### A target longitudinal speed of sound among crystals of space group Cm that contain arsenic

Task: among 12 crystals of space group Cm that contain arsenic, find one whose longitudinal speed of sound is 3.99 km/s, within 0.09 km/s. The longitudinal speed of sound comes from PET-OMAD-S calculations in UPET 0.3.1, done one at a time.

The mean atomic mass is already known for every candidate:

```
candidate     mean atomic mass (u)
Ga5AsP4                         55
AlGa2InAs2N2                    57
Al3As2P                         44
AlGaIn2Sb3As                    96
Ga3InAsN3                       55
Al5AsP4                         33
Ga2In2SbAs3                     89
AlIn4As3P2                      77
AlIn5As6                        88
ScAl2B5As8                      47
In7Sb4As3                      108
In5AsP4                         77
```

In crystals of space group Cm that contain arsenic, as earlier results show, the longitudinal speed of sound mostly falls as the mean atomic mass rises: a higher mean atomic mass goes with a lower longitudinal speed of sound. This guides the search.

For a start, In5AsP4 is taken. Its longitudinal speed of sound is 4.57 km/s.

That is too high, so the next candidate has a higher mean atomic mass: Ga2In2SbAs3, with 89 u. It gives 3.98 km/s.

The result meets the target value 3.99 km/s. This crystal is the one sought, found after two runs.